The question was which of 10 crystals that contain titanium has an effective electron mass of 1.208 mₑ, within 0.070 mₑ. We calculated the effective electron mass for one candidate at a time with PBEsol in GPAW 26.7.0. Structure relaxation had been done in advance, with PBE. The band gap of each candidate was already known from earlier calculations and is listed below.

| candidate | band gap (eV) |
|---|---|
| TiSi2GeN4O2 (P1) | 2.554 |
| TiSiO4 (P-3m1) | 3.249 |
| ZrTiO4 (P4/nbm) | 2.883 |
| BaTiO3 (P4mm) | 1.780 |
| HfTiZn2O6 (C2/m) | 2.228 |
| KLaTi2O6 (Amm2) | 2.094 |
| BaSrHfTiO6 (Pmmm) | 2.282 |
| Zr2TiSiO8 (C2/m) | 1.447 |
| LiZrTiBiO6 (Cm) | 2.981 |
| BaTiAl2O6 (P4/mmm) | 0.390 |

The choice followed earlier results for crystals that contain titanium, in which a larger band gap was mostly accompanied by a larger effective electron mass. The first candidate was LiZrTiBiO6, and its effective electron mass came out as 2.334 mₑ. The value was above the target. We moved to a smaller band gap and took BaTiO3 (1.780 eV), which gave 0.636 mₑ. Following a straight line through the last two points, we aimed for a band gap of about 2.185 eV. The nearest remaining crystal, HfTiZn2O6 at 2.228 eV, gave 1.205 mₑ. So this was the crystal in question, found after three runs.